The aim is to find the biaxial strain in the (001) plane at which the mean nearest-neighbour distance of CaPd2P2 (I4/mmm) reaches 2.4904 Å, within 0.0010 Å. This is determined by calculations with PBEsol in SIESTA. No settings other than 0, +1, +2 and +3 % are accessible in the calculations.

The first run, at 0 %, gave 2.4737 Å.
Because stretching a crystal usually moves its atoms apart, a result that is too low indicates on which side the next setting lies. +2 % was therefore run, giving 2.4910 Å.
With this result inside the tolerance, the search was concluded after two runs.
If exactly 2.4904 Å is required, interpolation between the runs gives a setting of about +1.93 %.